**The pressure needed for a set volume per atom of ZrN (rock salt)**

Which pressure brings the volume per atom of ZrN (rock salt) to 11.42 Å³ within 0.02 Å³? PBEsol runs in VASP decide it. Runs are possible only at 0, 2.5, 5 and 10 GPa.

Start at 0 GPa, giving 11.81 Å³. Pressure lowers the volume per atom. With the value too high, this points to 5 GPa, which gives 11.60 Å³. A straight line through the last two results points to about 9.3 GPa. 10 GPa is the nearest setting and gives 11.41 Å³. The target of 11.42 Å³ is met within tolerance, so the search stops here.